The aim is to locate the share of Pt replaced by Pd for which the formation energy of Pt8Si7Ge (Pm) comes to -0.693 eV/atom within 0.004 eV/atom, using PBEsol in VASP 6.6.1. The choice is restricted to 0, 12.5, 62.5, 75 and 100 %, since those are the only settings at which runs can be made.

The search begins at 62.5 %, which gives -0.652 eV/atom. That is too high, and since a single run does not show which way to go, a second run was made at 0 %, giving -0.706 eV/atom. Following a linear estimate based on the last two runs, the target lies near 15 %. The nearest available choice, 12.5 %, gives -0.696 eV/atom. That falls within the tolerance, so no further runs are needed.